**Finding a crystal with a set minimum direct gap among crystals of three elements**

There are 14 candidates, all crystals of three elements. The goal is a minimum direct gap of 4.469 eV, with a tolerance of 0.100 eV. Calculations use revTPSS in VASP, one crystal at a time. The geometries are HSE06-relaxed. Each candidate's mean atomic mass is listed below. No calculation is needed for it.

\begin{tabular}{lr}
\hline
candidate & mean atomic mass (u) \\
\hline
CdGeP2 (I-42d) & 61.7 \\
MgGeS3 (R-3) & 38.6 \\
AlCuS2 (R-3m) & 38.7 \\
MgGeO3 (R-3) & 29.0 \\
ZnSnO3 (I4/mcm) & 46.4 \\
ZnMoO4 (P2/c) & 37.6 \\
Ga3Sb2As5 (Imm2) & 82.7 \\
Sr2MgSb2 (Cmc2\_1) & 88.6 \\
Mg2PN3 (Cmc2\_1) & 20.3 \\
CuBSe2 (I-42d) & 58.1 \\
ZnGeO3 (R-3) & 37.2 \\
Ca4Bi2O (I4/mmm) & 84.9 \\
SnPbO3 (I4/mcm) & 74.8 \\
ScCuS2 (R-3m) & 43.2 \\
\hline
\end{tabular}

Earlier results cover crystals of three elements. In these, the minimum direct gap is mostly smaller where the mean atomic mass is higher. The search uses this as a guide.

The opening candidate, CuBSe2, yields 1.426 eV. The result falls short of the target. So the search moves to a lower mean atomic mass, picking MgGeO3 (29.0 u). The result is 4.438 eV. This crystal meets the target of 4.469 eV. The search stops.